## Finding the strain along [11-20] under uniaxial stress at which W2Se3S (P-6m2) has a given density

Exercise: at which strain along [11-20] under uniaxial stress does the density of W2Se3S (P-6m2) reach 9.364 g/cm³, within 0.010 g/cm³? We answer this with calculations using PBE+D3(BJ) in VASP 6.6.1. Only the following settings can be computed: -3, -2, -1 and 0 %.

At 0 %, the first calculation gives 9.165 g/cm³. The value so far is too low. We know that stretching a crystal usually lowers its density. So the next setting is -1 %, on the side this points to. It gives 9.225 g/cm³. A linear estimate from the last two runs gives about -3.3 %. The nearest available setting is -3 %. There we get 9.357 g/cm³. That is within the tolerance, and no further run is needed.